## Selecting a crystal by band gap from crystals that contain cadmium

Among 11 crystals that contain cadmium, one with a band gap of 1.35 eV, within 0.10 eV, was sought by calculating candidates in sequence with VASP and r2SCAN. Before these calculations, I relaxed the crystal structures with LDA.

For all candidates the mean atomic mass is known beforehand, as shown here.

```
candidate      structure  mean atomic mass (u)
K2CdSe2O6           R-3m                  40.4
MgZn4CdS6            R3m                  49.2
CdHg3Pb2Se3S3       P31m                 121.8
Zn4CdSe2S3           R3m                  62.8
Mg3Cd5S8              Pm                  55.7
ZnCdTeSe             R3m                  96.1
V2CdHgO7              C2                  47.9
CdNiPt2             C2/m                 140.3
Zn2Cd2Te3Se          R3m                 102.2
Sc2Cd3SiO8            Cm                  41.7
ZnCd6S7            I-4m2                  68.9
```

Among crystals that contain cadmium, a higher mean atomic mass has mostly gone with a smaller band gap in earlier results. This guided the choice of candidates.

I began with Zn4CdSe2S3, which gave 1.97 eV. To bring the value down, I chose ZnCdTeSe, whose mean atomic mass is higher at 96.1 u. Its result was 0.48 eV. I estimated the required mean atomic mass at about 76.7 u with a straight line through the last two points. ZnCd6S7, at 68.9 u, was the closest match left and gave 1.75 eV. The results and the search rule place the wanted crystal at a mean atomic mass between 68.9 u and 96.1 u. Because no untried candidate lies in that range, the search ends here after three runs. Of the crystals computed, ZnCd6S7 came nearest, at 1.75 eV.